At which biaxial strain in the (001) plane does the minimum direct gap of ZnTe (zinc blende) come to 1.500 eV, within 0.020 eV? To answer this, r2SCAN calculations are run in GPAW at several settings. Only the settings 0, +1.2, +2.4 and +3.6 % can be computed.

The first run, at 0 %, gives 1.848 eV.
Because the first run was made at an extreme setting and came out too high, every remaining choice lies on one side of it. The workflow therefore moves to +1.2 %, and this run returns 1.726 eV.
The last two results define a straight line that reaches the target at about +3.4 %. Since the closest setting available is +3.6 %, the next run uses it and gives 1.501 eV.
This value matches 1.500 eV within the tolerance, which ends the search.